To find which of 8 crystals that contain silicon has a Fermi velocity of 4.751 ×10⁵ m/s within 0.090 ×10⁵ m/s, candidates are calculated one at a time with PBE+D3(BJ) in the unnamed code. Earlier calculations give the mean nearest-neighbour distance of each candidate, as listed below.

| candidate | mean nearest-neighbour distance (Å) |
|---|---|
| MgSiN2 (P-6m2) | 1.859 |
| CdSiN2 (P-6m2) | 1.947 |
| SiSnSb2 (R3m) | 2.658 |
| SiPbAs2 (R3m) | 2.455 |
| ZnSiCS (R3m) | 1.953 |
| SiTe2 (CdI2 type) | 2.711 |
| ScInSiS (P3m1) | 2.560 |
| ZnSiSb2 (R3m) | 2.579 |

In earlier results for crystals that contain silicon, mean nearest-neighbour distance and Fermi velocity have mostly risen together, a larger mean nearest-neighbour distance going with a higher Fermi velocity. This helps decide which candidate to try.

First, SiPbAs2 is calculated. Its Fermi velocity is 3.691 ×10⁵ m/s. Since the value is too low, the search turns to a larger mean nearest-neighbour distance, choosing SiTe2 (2.711 Å). It gives 5.443 ×10⁵ m/s. Joining the last two results with a straight line points to a mean nearest-neighbour distance of roughly 2.610 Å. Of those left, ZnSiSb2, at 2.579 Å, is nearest. It gives 4.803 ×10⁵ m/s. That matches the target of 4.751 ×10⁵ m/s, and the search stops with this crystal.